For AlSb (zinc blende), the biaxial strain in the (111) plane is varied until the calculated maximum zone-centre phonon frequency without LO shift equals 301.84 cm⁻¹ within 0.50 cm⁻¹. All runs use PBEsol in VASP 6.6.1. Calculations are available only at the following settings: 0, +1.5, +3 and +4.5 %.

The search begins at 0 %, which gives 312.05 cm⁻¹.

The opening run was placed at the end of the range and returned a value above the target. This leaves candidate settings on one side only. The run at +3 % follows and yields 304.49 cm⁻¹.

A linear estimate from the last two runs places the target near +4.1 %. The run is therefore made at +4.5 %, the closest available setting, and gives 301.56 cm⁻¹.

This meets the tolerance, and the search is complete after three runs.